The question here is which of 13 crystals of space group Pmm2 that contain oxygen has a degree of spin polarisation near the Fermi level of 71.14 %, within 3.00 %, where the degree of spin polarisation near the Fermi level is calculated with PBEsol in VASP one candidate at a time.

For each candidate, the volume per atom is known from earlier work, and the table below summarises it.

| candidate | volume per atom (Å³) |
|---|---|
| TiHClO | 12.024 |
| LiMn2AgO4 | 10.711 |
| KVSeO | 22.223 |
| VCuSeO | 14.428 |
| Cr2AuBiO6 | 12.073 |
| KVTeO | 25.327 |
| KTiSeO | 23.195 |
| VPb2AsO6 | 13.688 |
| GaCuSn2O6 | 11.895 |
| CsTiSeO | 26.149 |
| LiMn2InO4 | 10.830 |
| KVSO | 20.604 |
| NiAg2GeO4 | 11.688 |

The choice is guided by a pattern seen in earlier results for crystals of space group Pmm2 that contain oxygen: a larger volume per atom mostly comes with a higher degree of spin polarisation near the Fermi level.

The first candidate is GaCuSn2O6, and its degree of spin polarisation near the Fermi level comes out as 58.98 %.

Because the result is too low, we choose VPb2AsO6 next, whose volume per atom of 13.688 Å³ is larger. Its value is 70.96 %.

This is the crystal we were looking for, so the search ends here, after two runs.